The band gap of BiSbTe2Se (single layer) as a function of biaxial strain in its plane

We searched for the biaxial strain in its plane that brought the band gap of BiSbTe2Se (single layer) to 0.49 eV, to within 0.02 eV, using WC calculations in PySCF. The calculations started from structures that had already been relaxed with PBE. Only a fixed set of settings was available for the simulations: -1, 0, +1 and +2 %.

The first run, at -1 %, gave 0.80 eV. Since the first run, at one end of the settings, had landed too high, the remaining candidates all lay on one side of it. The calculation at +1 % followed and returned 0.58 eV. A linear estimate from the last two runs put the target near +1.8 %, so the run was made at +2 %, the closest setting available. It gave 0.49 eV. That was close enough to 0.49 eV, and the search ended after three runs.